The aim is to find, among 9 crystals of space group R3, one with a Young's modulus of 212.5 GPa, within 4.0 GPa. Candidates are calculated one by one with r2SCAN in the unnamed code. The volume per atom of each candidate is known from previous calculations:

```
candidate	volume per atom (Å³)
LaSc2AlO6	12.0
Mg2SiGeO6	9.2
LuScAlBiO6	12.1
Al3GaO6	8.8
MgZnSi2O6	8.9
HfTiNi2O6	10.6
ScAlGa2O6	9.8
MgZnSn2O6	11.3
MgZnGe2O6	9.8
```

Trend from earlier results, limited to crystals of space group R3: larger volume per atom, mostly lower Young's modulus. Candidates are picked accordingly.

Starting with LuScAlBiO6 gives a Young's modulus of 193.0 GPa. Too low. The next choice is LaSc2AlO6, whose volume per atom is smaller at 12.0 Å³. It yields 189.4 GPa. Against expectation, LaSc2AlO6 moved the result away from the target. The volume per atom is a rough guide only. To bring the value up, MgZnSn2O6 is taken next, with a smaller volume per atom of 11.3 Å³. It gives 181.5 GPa. MgZnSn2O6 does not follow the rule of thumb: its result moved away from the target. Other factors besides volume per atom play a part. To bring the value up, HfTiNi2O6 is taken next, with a smaller volume per atom of 10.6 Å³. It gives 213.5 GPa. This crystal meets the criterion, so no further candidates are checked.